Among 13 crystals that contain aluminium, we want the one whose minimum direct gap lies within 0.1 eV of 2.7 eV. We calculate the minimum direct gap for one candidate at a time with PBEsol, using Quantum ESPRESSO. The table below lists the volume per atom of each candidate, taken from earlier calculations.

| candidate | structure | volume per atom (Å³) |
|---|---|---|
| AlP | wurtzite | 20.43 |
| MgAlInO4 | Imma | 11.14 |
| ScAl2Ga3P6 | P3m1 | 21.03 |
| Al2Ga2InSb5 | Imm2 | 29.94 |
| AlGaCu2S4 | I-4 | 18.12 |
| Al3GaAs2P2 | P-4m2 | 21.55 |
| Y2ScAlGaN5 | Cm | 11.72 |
| La2AlInO6 | R-3 | 12.31 |
| GaAl3As4 | Pm | 22.84 |
| ScAlBN3 | P3m1 | 10.11 |
| Sc2Al2GaN5 | Imm2 | 12.06 |
| Al2GaInP4 | I-42m | 21.46 |
| AlBN2 | Pmc2_1 | 8.05 |

We rely on a trend seen earlier for crystals that contain aluminium: where the volume per atom is larger, the minimum direct gap is mostly smaller. This helps decide which candidate comes next.

Starting with Al2GaInP4, we obtain 1.6 eV.

The result falls short, so we pick AlGaCu2S4, with a smaller volume per atom of 18.12 Å³. Its result is 1.2 eV.

The result for AlGaCu2S4 moved away from the target, against the rule of thumb, so volume per atom is not all that counts. The search continues. Since the value is too low, the next choice is ScAlBN3, whose volume per atom of 10.11 Å³ is smaller. It yields 2.7 eV.

This crystal meets the target of 2.7 eV within the tolerance, so it is the one we were looking for, found after three runs.